The maximum zone-centre phonon frequency without LO shift of 9 crystals of three elements is calculated one by one with PET-OMat-S (UPET 0.3.1) until one reaches 553.2 cm⁻¹ within 10.0 cm⁻¹. Mean atomic mass of each candidate, already known:

| candidate | structure | mean atomic mass (u) |
|---|---|---|
| CrAuSe2 | P-3m1 | 101.73 |
| Fe3Ni3Pt | R3m | 76.96 |
| NiAgIr2 | P4/mmm | 137.75 |
| AlNiCu | Pmmm | 49.74 |
| WMoGe | R3m | 117.47 |
| V3AlC2 | P6_3/mmc | 33.97 |
| AgPdSn | I4/mmm | 111.00 |
| BiAsSe4 | Cm | 99.96 |
| HfVS4 | P-4m2 | 59.61 |

Earlier results for crystals of three elements show that a higher mean atomic mass mostly goes with a lower maximum zone-centre phonon frequency without LO shift. This guides the choice of candidates here. Began with V3AlC2, which gives 719.8 cm⁻¹. Above target, so higher mean atomic mass next: HfVS4, mean atomic mass 59.61 u, gives 379.7 cm⁻¹. Linear estimate puts the mean atomic mass at about 46.53 u, so AlNiCu (49.74 u) is next. It gives 391.8 cm⁻¹. After three runs, the search ends here. Judging by the results to date and the rule used to choose candidates, the mean atomic mass of the wanted crystal should lie between 33.97 u and 49.74 u, but no remaining candidate has a mean atomic mass in that interval. The nearest was AlNiCu, with 391.8 cm⁻¹.